# Finding the biaxial strain in the (001) plane that gives ZrSnPb2O6 (Pmm2) a chosen minimum direct gap

Using r2SCAN in the unnamed plane-wave code, we search for the biaxial strain in the (001) plane at which the minimum direct gap of ZrSnPb2O6 (Pmm2) comes to 3.26 eV, allowing a deviation of 0.01 eV. Our calculations admit no settings other than -1, 0, +1 and +2 %.

The search opens with a run at -1 %. It yields 3.29 eV. With the first run at the outermost setting and its value too high, all remaining settings lie on a single side. The calculation therefore continues with 0 %, which yields 3.26 eV. The result is close enough to the target of 3.26 eV, so no further run is needed.